We search for the biaxial strain in the (001) plane that brings the mean nearest-neighbour distance of Sc2Ta2Al3GaSi4 (C2) to 2.6275 Å, with a tolerance of 0.0020 Å. Each run uses PBE in VASP 6.6.1. The calculations can be set up for the following settings and no others: -3, -2, -1 and 0 %.

At 0 %, the first calculation yields 2.6780 Å. It is known that stretching a crystal usually moves its atoms apart. The value so far is too high, so the next run uses -2 %, with a result of 2.6449 Å.

Fitting a straight line to the last two results puts the target near -3.1 %. The run at -3 %, the nearest setting, gives 2.6284 Å. The result lies within the tolerance, and the target of 2.6275 Å is met after three runs.